The question is which of 8 crystals of space group P6_3/mmc reaches a band gap of 2.06 eV within 0.02 eV. Calculations with PBEsol0 in PySCF address one candidate at a time. Geometry relaxation was done separately, with PBE+D3(BJ).

Candidates and their known mean atomic mass:

| candidate | mean atomic mass (u) |
|---|---|
| InSe | 97 |
| GeC | 42 |
| MoSe2 | 85 |
| InS | 73 |
| SiC | 20 |
| InTe | 121 |
| WSe2 | 114 |
| WS2 | 83 |

For crystals of space group P6_3/mmc, earlier results indicate that band gaps mostly fall as mean atomic masses rise. Candidates are chosen accordingly.

Candidate 1, SiC: band gap 2.16 eV.

Above target. GeC, whose mean atomic mass is higher at 42 u, gives 2.07 eV.

This is the crystal that was sought. The search ends.